A density of states near the Fermi level of 0.93 states/eV per atom, to within 0.03 states/eV per atom, is the aim of a search among 8 crystals of space group P4/mmm that contain ruthenium. Candidates are calculated one at a time with LDA in FLEUR. Structures relaxed previously with PBE were used for these calculations.

For every candidate, the mean atomic mass is already available, as listed below.

| candidate | mean atomic mass (u) |
|---|---|
| Cu6PdRuN2 | 61.7 |
| ZrCrRu2 | 86.3 |
| ZrRu2Mo | 97.3 |
| SrCaRu2O6 | 42.6 |
| ZrNbRu2 | 96.6 |
| TiRu2Mo | 86.5 |
| NbAlRu2 | 80.5 |
| La2AlRuO6 | 50.2 |

Among crystals of space group P4/mmm that contain ruthenium, a higher density of states near the Fermi level is mostly seen where the mean atomic mass is higher, according to earlier results. This guides the selection.

The first candidate is Cu6PdRuN2, for which a density of states near the Fermi level of 0.57 states/eV per atom is obtained. The result falls short of the target, and a candidate with a higher mean atomic mass is therefore chosen, namely NbAlRu2 (80.5 u). It yields 0.32 states/eV per atom. Contrary to the rule of thumb, NbAlRu2 gives a value further from the target, which shows that the mean atomic mass is not the only factor. The search goes on. As the value is too low, ZrRu2Mo is calculated next, its mean atomic mass being higher at 97.3 u. The result is 1.24 states/eV per atom. A straight line through the last two results places the target at a mean atomic mass of about 91.6 u. Of the remaining candidates, ZrNbRu2 comes nearest (96.6 u) and gives 0.91 states/eV per atom. With this result, the search is concluded. This crystal meets the target.